Which of the crystals that contain nitrogen has the wanted band gap

Which of 11 crystals that contain nitrogen has a band gap of 3.554 eV, within 0.080 eV? We calculate the band gap for one candidate at a time, using PBE in CP2K 2026.2. The relaxation of the structures was done beforehand, with PBEsol. The mean atomic mass of each candidate is already known. It is listed below.

```
candidate  structure  mean atomic mass (u)
Zr2N          rutile                  65.5
Al3Ga2P4N         Cm                  35.8
Zr2HfN3         Cmmm                  67.2
Ta2N3           Pnma                  80.8
ScAl2InN4     P4/mmm                  33.7
Hf2TaN3        P-6m2                  96.7
YScGaN3         I4mm                  40.9
HfTi3N4         Cmmm                  47.3
TiSi4GeN8         Pm                  24.6
Al7GaN8         P3m1                  23.2
Sc5InN6         Cmmm                  35.3
```

For crystals that contain nitrogen, earlier results show that the mean atomic mass and the band gap mostly move in opposite ways. So a higher mean atomic mass points to a smaller band gap. I chose candidates with this in mind. The search begins with Sc5InN6. Its band gap is 0.315 eV. This is too low. So we pick a crystal with a lower mean atomic mass: Al7GaN8, with 23.2 u. It gives 3.513 eV. This is within the tolerance of the target. So this is the crystal we were looking for.